### The mean nearest-neighbour distance of TaAl3 (I4/mmm) and the pressure needed to reach a given value

The question for TaAl3 (I4/mmm) is this: at which pressure does its mean nearest-neighbour distance come to 2.69 Å, within 0.01 Å? Calculations with PBE in CP2K will tell us. We should keep in mind that runs are possible only at 0, 3, 6 and 9 GPa.

We begin at 0 GPa, where the calculation yields 2.73 Å. So far the result is too high. Physics tells us that pressure usually brings the atoms closer together, and following that hint we move to 3 GPa, where the value comes out at 2.71 Å. If we draw a straight line through the last two results, it meets the target at roughly 6.0 GPa. We therefore run at 6 GPa, the closest setting available, and obtain 2.69 Å. Since this is within the tolerance of the target, the search ends at this point.